Finding the biaxial strain in the (001) plane that gives ZnCdTeSe (Pmm2) a set band gap

The task: find the biaxial strain in the (001) plane that gives ZnCdTeSe (Pmm2) a band gap of 1.13 eV, within 0.01 eV. We calculate with rSCAN in GPAW 26.7.0. The geometries are those relaxed with LDA, not with the method used for the values. Only a fixed set of settings is available: -2, -1, 0, +1 and +2 %.

We begin with 0 %. This gives 1.19 eV. Too high. To find the direction we need a second point. At −1 % the result is 1.16 eV.

We draw a straight line through the last two results. It hits the target near −2.0 %. We run at −2 %, the closest setting, and get 1.13 eV. This meets the target of 1.13 eV. The search ends.

For reference, the table collects all runs in order.

```
strain (%)	band gap (eV)
0	1.19
-1	1.16
-2	1.13
```